For Ti2AlC (P6_3/mmc), which pressure gives a volume per atom of 13.031 Å³? A result within 0.060 Å³ counts. We find out with SevenNet-0 in SevenNet 0.13.0. The calculations can be done at 0, 5, 10 and 15 GPa. No other settings are available.

Our first setting is 0 GPa. It gives 13.961 Å³. With the value too high, we look to what we know: pressure lowers the volume per atom. This points to 5 GPa, which gives 13.471 Å³. Draw a straight line through the last two results. It hits the target near 9.5 GPa. We run at 10 GPa, the closest setting we have, and get 13.058 Å³. This is close enough to the target of 13.031 Å³, and we stop after three runs.